At which biaxial strain in the (100) plane does the density of Cd4TeSe3 (Cm) reach 5.31 g/cm³, within 0.01 g/cm³? I answer this question with calculations using MACE-MPA-0 in MACE 0.3.16. The available data are limited to the settings -1.2, 0, +1.2 and +2.4 %.

The first run, at +1.2 %, gives 5.23 g/cm³.
It is known that stretching a crystal usually lowers its density. With the current value too low, this points me towards 0 %, where the result is 5.31 g/cm³.
With this result inside the tolerance, no further runs are needed. The search took two runs.